Which share of Se replaced by S gives B2SeC (single layer) a mean nearest-neighbour distance of 1.737 Å, within 0.002 Å? Calculations with PBEsol in GPAW 26.7.0 will tell us. Before guessing, remember that the setting can only be 0, 33.3, 66.7 and 100 %, because those are the runs we are able to do.

Starting with 33.3 %, the result is 1.722 Å. Too low, then. With a single point there's no telling which direction helps, so we try 100 % and get 1.699 Å. The last step moved away from the target, so now we try 0 %, on the opposite side. It gives 1.736 Å. That is within the tolerance, so we stop.